Which biaxial strain in the (001) plane gives TaNbCN (P4/mmm) a Fermi velocity of 8.82 ×10⁵ m/s, to within 0.02 ×10⁵ m/s? r2SCAN runs in VASP settle this. Only the settings -2.4, -1.2, 0, +1.2 and +2.4 % are available for runs.

A first run at 0 % yields 8.93 ×10⁵ m/s.

Too high. With one run the direction is unknown, so a second run is made at -1.2 %. It gives 9.08 ×10⁵ m/s.

A straight line through the last two runs reaches the target at about +0.9 %. The nearest available setting is +1.2 %, which gives 8.88 ×10⁵ m/s.

By a straight line through the last two points, the target lies at about +1.9 %. +2.4 % is nearest and gives 8.82 ×10⁵ m/s.

This lies within the tolerance of the target, so no further run is needed. Total: four runs.